## The formation energy across crystals that contain indium: locating a target value

Which of 11 crystals that contain indium has a formation energy of -2.225 eV/atom (tolerance 0.090 eV/atom)? Candidates are evaluated sequentially with SevenNet-0 in SevenNet. The mean atomic mass of each candidate is known beforehand and listed below.

\begin{tabular}{lr}
\hline
candidate & mean atomic mass (u) \\
\hline
GaInAsP (P3m1) & 72.6 \\
LaIn2BiO6 (Pmn2\_1) & 67.4 \\
AlInSbN (P3m1) & 69.4 \\
Al2InBN4 (P-42m) & 29.5 \\
Na3InF6 (Fm-3m) & 29.8 \\
ScZnInO4 (R3m) & 41.3 \\
In8Cu2AgAu (P422) & 112.5 \\
In3Sb2P (I-4m2) & 103.2 \\
Sc2GaIn3N6 (P4mm) & 49.0 \\
In7Au4Pd (P-43m) & 141.5 \\
YIn3O6 (Pm) & 52.9 \\
\hline
\end{tabular}

For crystals that contain indium, a higher formation energy is mostly found together with a higher mean atomic mass, according to earlier results. Candidates are chosen accordingly.

1. Starting with YIn3O6, the formation energy is -2.003 eV/atom.
2. The next candidate, ScZnInO4, has a lower mean atomic mass of 41.3 u, chosen because the last result was too high. Its result is -2.224 eV/atom.

This is the crystal that was sought, and the search ends.